**A survey of crystals that contain gallium in search of a wanted estimated Vickers hardness**

To find a crystal among 9 crystals that contain gallium whose estimated Vickers hardness is 4.2 GPa, within 0.1 GPa, we run PET-MAD-S 1.6 calculations in UPET 0.3.1 for one candidate at a time. For each candidate the bulk modulus is already known from earlier calculations. These values are collected below.

```
candidate           bulk modulus (GPa)
Al3GaSb2As2 (Pmm2)               58.33
GaIn3Sb3As (Pmm2)                46.71
Ga2In4Sb3As3 (Cm)                49.47
Ga4As3N (P-43m)                  81.86
Al5GaSb2As4 (Pmm2)               60.55
Al2Ga2SbAs3 (R3m)                61.94
GaAlP2 (Pmn2_1)                  80.71
GaIn5Sb6 (P3m1)                  43.95
GaAs (zinc blende)               62.75
```

Earlier results for crystals that contain gallium show that those with a higher bulk modulus mostly have a higher estimated Vickers hardness. This guides the choice of the next candidate.

1. A first calculation for GaAs yields an estimated Vickers hardness of 6.2 GPa.
2. The result is too high. Following the rule of thumb, we pick GaIn5Sb6, which has a lower bulk modulus of 43.95 GPa, and obtain 3.2 GPa.
3. A straight line through the last two results puts the target at a bulk modulus of about 50.22 GPa. Of the remaining candidates, Ga2In4Sb3As3 comes nearest with 49.47 GPa, and it gives 3.9 GPa.
4. Being below the target, this points to a higher bulk modulus, so we try Al3GaSb2As2 at 58.33 GPa. It yields 5.0 GPa.

A search of this kind can end without a result, and this one did. The rule that steered the search, together with the values already obtained, places the wanted bulk modulus between 49.47 GPa and 58.33 GPa. None of the remaining candidates lies in that interval, and the closest result, 3.9 GPa, belonged to Ga2In4Sb3As3.